We calculate the volume per atom of Na2O (Pnma) with PET-OMAD-S in UPET at several values of the strain along [100] under uniaxial stress, and stop when it reaches 13.45 Å³ within 0.01 Å³. At present the workflow accepts just the settings 0, +1, +2 and +3 %.

The first run, at 0 %, gives 13.26 Å³. The current value is too low, and stretching a crystal usually gives it more volume. The next run therefore uses +1 % and returns 13.32 Å³. A linear estimate from the last two runs puts the target near +3.2 %. We run the nearest available setting, +3 %, and get 13.45 Å³. This is within the tolerance, so the search ends.